Goal: find the pressure at which the density of CuAgCl2 (P3m1) reaches 5.02 g/cm³, within 0.04 g/cm³. Calculations with PBE in VASP 6.6.1 answer this. Calculations are available at 0, 2, 4 and 6 GPa and at no other settings.

A first calculation at 0 GPa yields 4.33 g/cm³. Next run: 4 GPa, chosen because the value is too low and pressure raises the density. It gives 4.81 g/cm³.

By a straight line through the last two points, the target lies at about 5.8 GPa. The run at 6 GPa, the closest setting available, gives 5.04 g/cm³. The search ends with this run, as the result lies within the tolerance.